# Which pressure brings the minimum direct gap of KBr (rock salt) to a set value?

We look for the pressure that brings the minimum direct gap of KBr (rock salt) to 7.322 eV, with a tolerance of 0.030 eV. Each run uses G0W0@LDA in ABINIT. A separate PBEsol relaxation fixed the crystal structures before this step. For this task, you pick your runs from 0, 1.5, 3 and 6 GPa and from nothing else.

The first run, at 0 GPa, gives 6.997 eV. The first value is too low, and the setting behind it already lies at the edge of the range. The remaining candidates all lie on one side, and 3 GPa comes next. It yields 7.328 eV.

This lies within the tolerance, so the search stops. Between the runs, the value would hit exactly 7.322 eV near 2.95 GPa.